Data on crystals that contain germanium: selection by maximum zone-centre phonon frequency without LO shift

Which of 13 crystals that contain germanium has a maximum zone-centre phonon frequency without LO shift of 308.98 cm⁻¹, within 30.00 cm⁻¹? The maximum zone-centre phonon frequency without LO shift is calculated for one candidate at a time, with SevenNet-0 in SevenNet.

The candidates are listed below together with their known mean atomic mass.

| candidate | mean atomic mass (u) |
|---|---|
| ZnGeN2 (R3m) | 41.51 |
| K2Si2Ge2O7 (P-3m1) | 30.12 |
| ZrGe2SnO8 (Cmmm) | 40.27 |
| Nb6GePb (P-6m2) | 104.66 |
| TaSi3Ge4 (P-43m) | 69.47 |
| TiGeO4 (Cmmm) | 30.75 |
| Ni3IrSi3Ge (Pm) | 65.65 |
| ZrTiGe2O6 (Pmm2) | 38.03 |
| HfGeO3 (cubic perovskite) | 59.82 |
| Si3Ge3SnC (Cm) | 54.11 |
| Si10GeSn (Cm) | 39.35 |
| NiPdGe2 (Pmn2_1) | 77.59 |
| GaInGeO4 (R3m) | 45.88 |

For crystals that contain germanium, earlier results indicate that the maximum zone-centre phonon frequency without LO shift mostly falls as the mean atomic mass rises. Candidates were therefore chosen on this basis.

The first candidate is TiGeO4, and its maximum zone-centre phonon frequency without LO shift comes out as 744.60 cm⁻¹.

With the result too high, Ni3IrSi3Ge is taken next, as its mean atomic mass of 65.65 u is higher. It gives 374.59 cm⁻¹.

A straight line through the last two results puts the target at a mean atomic mass of about 71.84 u. Of the remaining candidates, TaSi3Ge4 comes closest (69.47 u), and it gives 326.58 cm⁻¹.

The target 308.98 cm⁻¹ is thereby met, so this crystal was taken as the one looked for.